This search looks for the biaxial strain in the (0001) plane at which the strain normal to the plane of AlGaSbAs (P3m1) equals 0.7 %, with a tolerance of 0.1 %. The calculations are done with PET-OMat-S in UPET. Calculations are available only at -1.6, -0.8, +0.8 and +1.6 %.

Starting at +0.8 %, the calculation returns -0.3 %. The value so far is too low. Since a crystal that is stretched in a plane usually gets thinner across it, the next setting is -0.8 %. It gives 0.4 %. By a linear estimate from the two most recent runs, the target lies at about -1.49 %. At -1.6 %, the nearest available setting, the result is 0.7 %. The target was 0.7 %. This result is within the tolerance, so no further run is needed.